# Search for a target electron affinity among films that contain indium

Among 10 films that contain indium, one is sought whose electron affinity equals 3.67 eV within 0.03 eV. Each candidate is calculated in turn with PBEsol in GPAW. From earlier calculations, the band gap is known for every candidate. The values are shown below.

```
candidate        crystal structure                    film  band gap (eV)
InP(10-10)                wurtzite                  14.4 Å            0.9
ScInSe3(11-20)            P6_3/mmc                   4.3 Å            1.5
In5As3P2(110)                    –  11 Å, P at the surface            0.7
InAgS2(11-20)                 P3m1                   6.1 Å            0.9
In2CS(11-20)                   R3m                   3.8 Å            1.1
ScInO3(0001)                   R-3                  14.3 Å            2.9
AgInTe2(11-20)                 R3m                   4.4 Å            0.7
AlGaInP3(11-20)               P3m1                   4.0 Å            2.0
In2AsP(110)                  I-42d                   8.4 Å            1.1
AlInP2(11-20)                 P3m1                  10.0 Å            1.4
```

Earlier results for films that contain indium indicate that the band gap and the electron affinity mostly move in opposite directions. Candidates with a larger band gap are therefore expected to have a smaller electron affinity.

The first calculation is made for ScInSe3(11-20) and yields 4.17 eV. Since the result is above the target, a crystal with a larger band gap is chosen next. This is ScInO3(0001), whose band gap is 2.9 eV, and its result is 3.36 eV. The value falls short of the target. The next choice is AlGaInP3(11-20), which has a smaller band gap of 2.0 eV, and the calculation gives 3.67 eV. Since this result is within the tolerance of the target value, the search among the candidates is complete.